The question here is what biaxial strain in the (0001) plane brings the mean nearest-neighbour distance of GaS (P6_3/mmc) to 2.3692 Å, within 0.0020 Å. Runs with PBE+D3(BJ) in GPAW are used to find it. Within this data set, results can only be looked up at 0, +1.5, +3 and +4.5 %.

Starting at +3 %, the calculation gives 2.3853 Å. So far the value is too high. It is known that stretching a crystal usually moves its atoms apart. This points to 0 % as the next setting, and the run there gives 2.3550 Å. Following a straight line through the two most recent runs, the target would be met at roughly +1.4 %. At +1.5 %, the nearest setting, the result is 2.3699 Å. Since this falls within the tolerance, the search is complete.